### Screening crystals that contain rubidium by minimum direct gap

Which of 8 crystals that contain rubidium has a minimum direct gap of 5.205 eV, within 0.200 eV? We calculate the minimum direct gap for one candidate at a time with PBE in the unnamed code.

Earlier calculations give the volume per atom for every candidate. These values are collected in the following table.

\begin{tabular}{lrr}
\hline
candidate & structure & volume per atom (Å³) \\
\hline
RbAu & CsCl type & 36.89 \\
Rb5NaSe3 & P-62m & 42.67 \\
RbGeIBr2 & P4/mmm & 36.88 \\
RbCa2AsSe & I-4m2 & 41.14 \\
Cs3RbPt2Cl12 & P-4m2 & 32.24 \\
Rb2TiCl6 & Fm-3m & 30.00 \\
Cs2Rb2BrCl3 & P4mm & 35.92 \\
RbPH2O4 & P2\_1/c & 14.18 \\
\hline
\end{tabular}

Within crystals that contain rubidium, earlier results show that the minimum direct gap is mostly smaller when the volume per atom is larger. Candidates are chosen with this in mind.

1. For Cs3RbPt2Cl12, the first candidate, the calculation gives 1.986 eV.
2. The result falls short of the target. We pick a crystal with a smaller volume per atom, RbPH2O4 at 14.18 Å³, and obtain 5.162 eV.

This is the crystal the search was looking for.